Task: find the pressure at which Ta4VC5 (C2/m) has a lattice parameter b of 3.1079 Å (tolerance 0.0010 Å). Method: PBE, in CP2K. Given: calculations can be carried out at 0, 3, 6 and 9 GPa and at no intermediate or further setting.

First run, at 9 GPa: 3.0908 Å.

The value so far is too low. Since pressure usually shortens the lattice parameters, the next setting is 3 GPa, on the side this indicates. It gives 3.1083 Å.

The result lies within the tolerance around the target 3.1079 Å. The search stops after two runs.

Interpolating between the runs gives about 3.14 GPa for exactly 3.1079 Å.